Nb3Au2 (I4/mmm): the biaxial strain in the (001) plane that gives a wanted volume per atom

We searched for the biaxial strain in the (001) plane that brings the volume per atom of Nb3Au2 (I4/mmm) to 17.50 Å³ within 0.02 Å³, using r2SCAN in VASP 6.6.1. The calculations are limited to -1, -0.5, 0, +0.5 and +1 %.

Starting at 0 %, we obtain 17.67 Å³. −0.5 % is run next, because the value is too high and stretching a crystal usually gives it more volume. It gives 17.58 Å³. From a straight line through the last two runs, the estimate is −0.94 %. The run at −1 %, nearest to it, gives 17.49 Å³. That matches 17.50 Å³ within tolerance, so the search stops here, after three runs.

All runs, in the order made:

| strain (%) | volume per atom (Å³) |
|---|---|
| 0 | 17.67 |
| −0.5 | 17.58 |
| −1 | 17.49 |